Picking one of the crystals that contain fluorine by its band gap

Our goal is a crystal with a band gap of 5.29 eV, within 0.20 eV, among 14 crystals that contain fluorine. With rev-vdW-DF2 in CP2K, we calculate one candidate at a time until we find one. All calculations start from structures that were relaxed with PBEsol in a previous step.

For each candidate we already know the mean atomic mass, as listed below.

| candidate | structure | mean atomic mass (u) |
|---|---|---|
| BaCa2F6 | P-3m1 | 36.8 |
| SrZnAsF | P4/nmm | 61.7 |
| Re2N3F3 | C2 | 58.9 |
| ZnCd2F6 | Immm | 44.9 |
| BaMg2F6 | P-3m1 | 33.3 |
| PbBrF | P4/nmm | 102.0 |
| BaZn2F6 | P-3m1 | 42.5 |
| BaZnAsF | P4/nmm | 74.2 |
| Ag5Cl4F | I4/mmm | 70.0 |
| CaZnAsF | P4/nmm | 49.8 |
| K2NaBiF6 | P4/mmm | 42.4 |
| ZnSn2F6 | Immm | 46.3 |
| Ca2ZnF6 | Immm | 28.8 |
| LiAgF4 | P2_1/c | 31.8 |

We can guide the search with a trend seen in earlier results for crystals that contain fluorine: where the mean atomic mass is higher, the band gap is mostly smaller.

1. The calculation for ZnSn2F6, our first candidate, yields 2.96 eV.
2. Since we are below the target, the next candidate should have a lower mean atomic mass. We choose Ca2ZnF6, whose mean atomic mass is 28.8 u, and get 5.20 eV.

This is the crystal we wanted, found after two runs.